The formation energy is to be calculated, candidate by candidate, for 10 crystals that contain tungsten until one matches -0.21 eV/atom within 0.02 eV/atom. All runs use PBEsol in GPAW 26.7.0. Below, each candidate is given with its mean nearest-neighbour distance from prior calculations.

| candidate | mean nearest-neighbour distance (Å) |
|---|---|
| HfVWC2 (R3m) | 2.12 |
| Ag2WGeSe6 (R3) | 2.48 |
| NbWC (R3m) | 2.13 |
| Cu2PtW (P4/mmm) | 2.66 |
| ZrWSi2 (Pmmm) | 2.62 |
| FeW3 (Fm-3m) | 2.67 |
| WMoSi2Ge2 (Aem2) | 2.62 |
| WMoS6 (P4mm) | 2.21 |
| NbW4C5 (P-6m2) | 2.19 |
| TaWSiC (P3m1) | 2.30 |

Earlier results for crystals that contain tungsten show that a larger mean nearest-neighbour distance mostly goes with a higher formation energy, which guides the choice of candidates.

The search begins with Ag2WGeSe6. Its calculated formation energy is -0.13 eV/atom.

Too high: the next candidate needs a smaller mean nearest-neighbour distance. TaWSiC, at 2.30 Å, yields -0.20 eV/atom.

This crystal meets the target of -0.21 eV/atom within the tolerance, so the search stops here.